# Tuning the density of Ga2InP3 (Imm2) by biaxial strain in the (001) plane

This section searches for the biaxial strain in the (001) plane that brings the density of Ga2InP3 (Imm2) to 4.52 g/cm³, within 0.01 g/cm³. All runs use PBEsol in VASP. We can only run the calculations at -2, -1, 0, +1 and +2 %.

The first run, at 0 %, gives 4.42 g/cm³. The current value is too low, and stretching a crystal usually lowers its density. The next setting is therefore -1 %. It returns 4.47 g/cm³. From a linear estimate based on the last two runs, we expect the target near -2.0 %. We run at -2 %, the closest available setting, and obtain 4.52 g/cm³. Since the value is within the tolerance, the search ends.